## Which of the films that contain scandium has the wanted density of states near the Fermi level

Out of 11 films that contain scandium, we want the one with a density of states near the Fermi level of 0.65 states/eV per atom, within 0.03 states/eV per atom. Calculations use PBEsol in GPAW 26.7.0 and treat one candidate at a time.

The table below lists the mean nearest-neighbour distance for each candidate, taken from earlier calculations.

```
candidate        crystal structure                     film  mean nearest-neighbour distance (Å)
ScTaGa2As2(110)               F222                    4.4 Å                                 2.55
Sc2ZrN3(110)                     –  10 Å, Zr at the surface                                 2.15
ScTaGe4(110)                  F222                    6.6 Å                                 2.56
ScAu2(100)                  I4/mmm                    5.3 Å                                 2.79
LiScAg2(110)                     –  10 Å, Li at the surface                                 2.80
Sc3Pb(100)                  I4/mmm                    4.3 Å                                 3.01
ScAg(110)                CsCl type                   12.0 Å                                 2.86
Y5Sc2B14(11-20)                  –  12 Å, Sc at the surface                                 2.05
ScCu(010)                     Cmcm                    4.9 Å                                 2.63
ScBSe3(100)                  I-4m2                    7.2 Å                                 2.20
Sc2ZnAl(110)               Heusler                    7.1 Å                                 2.84
```

Among films that contain scandium, a larger mean nearest-neighbour distance has so far mostly gone with a higher density of states near the Fermi level. This guides the choice of the next candidate. The first calculation, for ScCu(010), gives 1.14 states/eV per atom. The value exceeds the target, so ScBSe3(100), with a smaller mean nearest-neighbour distance of 2.20 Å, comes next and gives 0.14 states/eV per atom. The result is below target, so ScTaGa2As2(110), with a larger mean nearest-neighbour distance of 2.55 Å, is next. It gives 0.43 states/eV per atom. As the value falls short of the target, the next candidate is chosen with a larger mean nearest-neighbour distance. This is ScTaGe4(110) (2.56 Å), which yields 0.45 states/eV per atom. So the search finds nothing. Taken together, the results and the search rule say the mean nearest-neighbour distance of the wanted crystal should lie between 2.56 Å and 2.63 Å. When we check the candidates still left, none lies in that range. For the record, the best result was 0.45 states/eV per atom, for ScTaGe4(110).